**Identifying, among crystals of space group P3m1, a crystal with the required quasiparticle mass enhancement**

Calculations with w2dynamics, using PBEsol+DMFT, are performed candidate by candidate in order to find which of 11 crystals of space group P3m1 has a quasiparticle mass enhancement of 1.103, within 0.004. Structural relaxation had been carried out in advance with PBEsol. The calculations assume a paramagnet at 600 K.

The maximum lasting d-shell moment of every candidate is already known from previous calculations. The values are as follows.

```
candidate  max. lasting moment of a d shell (μB)
NbGaN2                                       0.1
NbAlN2                                       0.1
VW3CN3                                       0.1
Ta3VCN3                                      0.2
TiTa3N2                                      0.0
Nb3VCN3                                      0.2
WMoSi2C4                                     0.2
Ta3MoN2                                      0.1
Ta3NbN2                                      0.0
HfMoSi2C4                                    0.1
WMoN2                                        0.1
```

In earlier results for crystals of space group P3m1, the maximum lasting d-shell moments and quasiparticle mass enhancements have mostly risen together, a larger maximum lasting d-shell moment usually meaning a larger quasiparticle mass enhancement. The selection follows this pattern.

Starting with Ta3NbN2, one obtains a quasiparticle mass enhancement of 1.026. The value lies below the target, and NbGaN2, whose maximum lasting d-shell moment of 0.1 μB is larger, is tried next. The result is 1.103. This is the crystal that was looked for, and no further candidates need be examined.